Which of 12 crystals of space group I-4m2 that contain nitrogen has a longitudinal speed of sound of 7.7 km/s, within 0.2 km/s? We calculate the longitudinal speed of sound one candidate at a time with PBEsol in Quantum ESPRESSO. The following table gives the known mean atomic mass for each candidate.

| candidate | mean atomic mass (u) |
|---|---|
| YSc2InN4 | 44 |
| AlGa2PN2 | 38 |
| AlIn2N3 | 50 |
| Al2GaP2N | 33 |
| Al2GaN3 | 28 |
| AlB2PN2 | 18 |
| AlGa2N3 | 35 |
| ScGa2N3 | 38 |
| Al2GaAs2N | 48 |
| B3AsN2 | 23 |
| InB2PN2 | 33 |
| Al3PN2 | 23 |

Earlier results for crystals of space group I-4m2 that contain nitrogen show that those with a higher mean atomic mass mostly have a lower longitudinal speed of sound, and this guides the choice.

Our first calculation, for AlIn2N3, yields a longitudinal speed of sound of 6.4 km/s. The last value lies below the target, so the next candidate needs a lower mean atomic mass. We choose YSc2InN4 (44 u), which gives 7.8 km/s. This crystal is the one the search looks for, so it ends here.